Calculations with PET-MAD-S 1.6 (UPET 0.3.1) are used to find the biaxial strain in the (001) plane that brings the mean nearest-neighbour distance of Hf2Sn2SeS7 (P1) to 2.545 Å, within 0.001 Å. Calculations are available only at the following settings: 0, +0.5, +1 and +1.5 %.

Starting at 0 %, the calculation returns 2.539 Å. The result so far is too low. Given that stretching a crystal usually moves its atoms apart, +0.5 % is chosen next and yields 2.542 Å. Taking the last two results as linear gives about +1.00 % for the target. The nearest available setting is +1 %, with 2.545 Å. As this is within tolerance of the target value, no further runs are needed.